Which biaxial strain in its plane gives BiSbTe3 (single layer) a mean nearest-neighbour distance of 3.066 Å? We accept any result within 0.003 Å. To find out, we run PBE+D3(BJ) calculations in VASP. Keep in mind that only a few settings are available. They are -3, -1.5, 0, +1.5 and +3 %.

The first run is at 0 %. It gives 3.052 Å. The current value is too low. Here the physics helps, since stretching a crystal usually moves its atoms apart. The next setting is therefore +3 %. It gives 3.080 Å.

From the last two runs, a linear estimate gives about +1.5 %. The nearest available setting is +1.5 %. It yields 3.065 Å. We have hit the target within the tolerance. The search is over.